**Finding the biaxial strain in the (0001) plane that gives Se (P3_121) a prescribed minimum direct gap**

For Se (P3_121), the minimum direct gap depends on the biaxial strain in the (0001) plane. The aim is to find the setting that gives 0.81 eV within a tolerance of 0.02 eV, and PBE+D3(BJ) calculations in VASP are used for this. The settings at which a calculation may be performed are restricted to 0, +1.5, +3 and +4.5 %.

A starting value of 0.51 eV is obtained at 0 %. A result that is too low was obtained at the extreme setting used first. Hence only the settings on the remaining side need be considered. With +1.5 %, the value 0.66 eV is found.

A straight line through the last two runs reaches the target at about +3.0 %. The nearest available setting is +3 %, which gives 0.81 eV. The required value, 0.81 eV, is reproduced within the tolerance, and the search is concluded.